At which strain along [001] under uniaxial stress does Mg2SiGeO6 (Cc) have a uniaxial stress of 4.62 GPa? We accept a deviation of 0.50 GPa. The calculations use r2SCAN in VASP. The available settings are -2.4, -1.2, +1.2 and +2.4 %. No other values can be used.

First we calculate at +1.2 %. This gives 2.56 GPa.

So far the result is too low. We use a known fact here: more stretching needs more tensile stress. This points to +2.4 %, which gives 4.92 GPa.

The result is within the tolerance. The search is done.

Between the runs, interpolation gives exactly 4.62 GPa at about +2.25 %.